Pressure as a means of setting the density of BN (zinc blende)

Using UPET 0.3.1 and PET-OMAD-S, a series of runs was performed on BN (zinc blende) to locate the pressure at which its density equals 3.587 g/cm³ within 0.009 g/cm³. Calculations are available only at 0, 5, 10 and 20 GPa.

The search begins at 20 GPa, where the result is 3.699 g/cm³. The result up to this point is too high. Given that pressure raises the density, the setting 10 GPa is taken next, and it gives 3.613 g/cm³. According to a straight line through the last two values, the target should be met at roughly 7.0 GPa. The run at 5 GPa, the nearest setting available, gives 3.567 g/cm³. The target of 3.587 g/cm³ lies between the results for 5 GPa and 10 GPa, which are neighbouring settings, but neither result falls within the tolerance. The closer of the two is 5 GPa, with 3.567 g/cm³. Linear interpolation between the two results places the target at about 7.2 GPa.